Density of Zr2TiO6 (Immm) as a function of pressure

Problem: find the pressure at which the density of Zr2TiO6 (Immm) reaches 5.815 g/cm³ within 0.010 g/cm³. The density is calculated with rigid-ion Morse in LAMMPS 22 Jul 2025. The set of permitted settings is restricted to 0, 2.5, 5, 7.5 and 10 GPa.

At 0 GPa the calculation yields 5.625 g/cm³. The current result is too low, and pressure raises the density. The search therefore moves to 5 GPa. Result: 5.725 g/cm³. A straight line through the last two runs reaches the target at about 9.5 GPa. The nearest available setting is 10 GPa, which gives 5.818 g/cm³. With this result the target of 5.815 g/cm³ is reached within the tolerance, and the search stops.